Which of these 9 crystals of space group P-6m2 that contain silicon has a volume per atom of 26.44 Å³, to within 0.60 Å³? We work through them one at a time with PBE+D3(BJ) in GPAW.

We have the mean atomic mass for all candidates in hand. Here it is.

```
candidate,mean atomic mass (u)
HgSiN2,64
ZnSiN2,30
SiC3,16
CuSiN2,30
SrMgSi,47
SrCdSi,76
BeSiN2,16
CdSiN2,42
GeSiC2,31
```

Earlier results tell us that for crystals of space group P-6m2 that contain silicon, the volume per atom is mostly larger when the mean atomic mass is higher. That guides the choice here.

1. We begin with HgSiN2 and obtain 14.54 Å³.
2. That is too low, so next we take a crystal with a higher mean atomic mass: SrCdSi, whose mean atomic mass is 76 u. It gives 26.24 Å³.

That meets the target of 26.44 Å³ within the tolerance, and the search stops here.